### Which of the crystals of three elements has the wanted elastic constant C13

I want to find, among 15 crystals of three elements, one with an elastic constant C13 of 234.23 GPa within 4.00 GPa. Each candidate is calculated separately with SevenNet-0 in SevenNet. I start from the volumes per atom found in earlier calculations, listed here for each candidate.

| candidate | structure | volume per atom (Å³) |
|---|---|---|
| Co2PdSi6 | I4/mmm | 14.0 |
| LiTaO3 | R-3c | 11.0 |
| Co2CuAg | P-6m2 | 13.2 |
| Be4CdS5 | I-4m2 | 16.4 |
| CoNi4Si10 | R-3m | 13.3 |
| Zn4TeSe3 | P3m1 | 25.1 |
| Co4GeP | P-6m2 | 11.1 |
| ZnCdO2 | P3m1 | 14.6 |
| Fe2Ni5Ir | I4/mmm | 11.5 |
| NiPtGe3 | P3m1 | 16.4 |
| AlIn4N5 | I4/mmm | 12.3 |
| NbMoN2 | P-6m2 | 10.8 |
| LiI3O8 | P-4 | 15.8 |
| Al2SbP | P-4m2 | 24.8 |
| ZnBeS2 | R-3m | 14.4 |

I choose using a trend from earlier results for crystals of three elements: where the volume per atom is larger, the elastic constant C13 is mostly lower. My first choice is Zn4TeSe3, which gives 33.85 GPa. To bring the value up I need a smaller volume per atom, so I calculate LiTaO3 (11.0 Å³) and find 92.09 GPa. Since that falls short, I pick NbMoN2, with the smaller volume per atom of 10.8 Å³. Its result is 235.33 GPa. This crystal meets the requirement, and the search ends.